For Ga6Sb5As (Cm), the share of Ga replaced by In is varied until the Poisson's ratio reaches 0.290 within 0.003. All runs use PET-OMat-S in UPET 0.3.1. Calculations can be performed at 16.7, 50, 83.3 and 100 % only.

The search starts at 16.7 %, where the result is 0.247. Only settings on one side of the first run remain, since that run sat at the end of the range and fell below the target. Running 50 % gives 0.269. From the last two runs, a linear estimate places the target at about 82 %. At 83.3 %, the nearest setting available, the result is 0.284. The linear estimate from the last two runs is about 97 %. The run at 100 %, the closest available setting, gives 0.301. Between 83.3 % and 100 % the result passes the target of 0.290, but both values stay outside the tolerance and no further setting is available. The best result is 0.284, at 83.3 %. A straight line through the two results reaches the target at about 89 %.